This search looked for the pressure that brought the longitudinal speed of sound of YS (rock salt) to 5.934 km/s, with a tolerance of 0.007 km/s, using PBEsol in Quantum ESPRESSO. Calculations could be carried out only at 0, 0.5, 1 and 1.5 GPa.

At 0 GPa, the first run gave 5.881 km/s.

A value that was too low came from the first run, which had used the setting at the end of the range. The search therefore continued with 0.5 GPa on the only side left, and this run gave 5.920 km/s.

The direction was right but the distance too short, so 1.5 GPa was tried next and gave 5.993 km/s.

The target lay between the results at 0.5 GPa and 1.5 GPa, so the next run was made at 1 GPa, between the two. It gave 5.957 km/s.

No setting satisfied the tolerance. The results for the neighbouring settings 0.5 GPa and 1 GPa enclosed the target of 5.934 km/s, and the closer one was for 0.5 GPa, at 5.920 km/s. A straight line through both results crossed the target at about 0.69 GPa.